The aim here is to find the share of Zr replaced by Sn at which Zr2Si2SO7 (Cm) has a density of 4.42 g/cm³ to within 0.02 g/cm³. We address this with PBE in VASP 6.6.1. Runs are available at 0, 25, 50, 75 and 100 % and at no other settings.

The first run, at 100 %, gives 4.50 g/cm³.

Because the first run was already at a limit of the range and came out too high, the remaining choices all fall on one side. 75 % was next in line and produced 4.42 g/cm³.

The run at 75 % gives 4.42 g/cm³, which meets the target, so we stop here after two runs.